# Finding the strain along [100] under uniaxial stress that gives Ni2Cu3 (C2/m) a chosen mean nearest-neighbour distance

Task: find the strain along [100] under uniaxial stress that brings the mean nearest-neighbour distance of Ni2Cu3 (C2/m) to 2.4373 Å. The result may deviate by 0.0020 Å. We compute with r2SCAN in VASP 6.6.1. Only the following settings can be computed: -3, -2, -1 and 0 %.

The first run is at 0 %. It gives 2.4628 Å. The value so far is too high. We know that stretching a crystal usually moves its atoms apart. The next setting is therefore -1 %. It gives 2.4542 Å. The linear estimate from the last two runs is about -3.0 %. We run the nearest setting, -3 %. The result is 2.4194 Å. A straight line through the last two runs reaches the target at about -2.0 %. The nearest available setting is -2 %. It gives 2.4382 Å. This is within the tolerance. The search ends.